Among 11 crystals of space group P4/mmm, the search looks for one whose maximum zone-centre phonon frequency without LO shift comes to 374 cm⁻¹, give or take 30 cm⁻¹, calculating candidates one by one with SevenNet-l3i5 in SevenNet.

The table below gathers the volume per atom of each candidate, taken from earlier calculations.

```
candidate   volume per atom (Å³)
In2Pd                       22.2
Sr3Fe2CoO6                  14.3
CsInSn2O6                   14.1
Sr2SbF                      29.8
Co9PdPt2                    12.2
YCd4PO4                     16.9
LaLuGa2S6                   20.7
TaTeF2                      22.9
NbTeF2                      23.3
Ca2ZnCdSe4                  24.4
RbScRu2O6                   12.0
```

The choice is guided by a trend seen in earlier results for crystals of space group P4/mmm: those with a larger volume per atom mostly have a lower maximum zone-centre phonon frequency without LO shift. The search starts with YCd4PO4, which gives 429 cm⁻¹. Since the value is above the target, the search moves to a crystal with a larger volume per atom, namely LaLuGa2S6 (20.7 Å³), which gives 378 cm⁻¹. That falls inside the tolerance, so this is the crystal the search set out to find.